The goal is to find, among 10 crystals that contain chlorine, a crystal whose effective hole mass is 0.66 mₑ to within 0.10 mₑ. The effective hole mass was computed with PBE in CP2K, candidate by candidate. Before these calculations, the structures had been relaxed with rev-vdW-DF2, which is another method. The table below lists the band gap of each candidate, as known from earlier calculations.

| candidate | band gap (eV) |
|---|---|
| TiCdCl6 (R-3m) | 1.83 |
| Ga2PCl (P-6m2) | 0.80 |
| AgSbNCl (R3m) | 0.36 |
| Cr2I3Cl3 (Amm2) | 0.92 |
| LaAgNCl (R3m) | 1.58 |
| Al2PCl (P-6m2) | 0.79 |
| Ni2BrCl3 (C2/m) | 0.89 |
| In2PCl (P-6m2) | 0.64 |
| HfCdCl6 (R-3m) | 3.77 |
| Co2I3Cl3 (Amm2) | 0.57 |

For crystals that contain chlorine, earlier results suggest that those with a larger band gap mostly have a larger effective hole mass too. That helps narrow down which candidate to try.

Starting with Co2I3Cl3, the calculated effective hole mass is 2.12 mₑ. Too high. Moving to a smaller band gap, the next candidate is AgSbNCl (0.36 eV), which gives 0.62 mₑ. It's within the tolerance, so this is the one. Total: two runs.